## Biaxial strain in the (0001) plane as a handle on the strain normal to the plane of C (R-3m)

The task is to find the biaxial strain in the (0001) plane that brings the strain normal to the plane of C (R-3m) to 0.6 %, within 0.1 %, using LDA in CP2K 2026.2. Before guessing, remember that the setting can only be -2.4, -1.2, +1.2 and +2.4 %, because those are the runs we are able to do.

The first run, at -1.2 %, gives -0.5 %. Since the value is below the target and one run doesn't show the direction, we add a second run at +1.2 %, which gives 0.2 %.

Put a straight line through the last two results and it crosses the target around +2.6 %. The closest setting on offer is +2.4 %, which gives 0.6 %. Close enough to 0.6 %, and the search ends after three runs.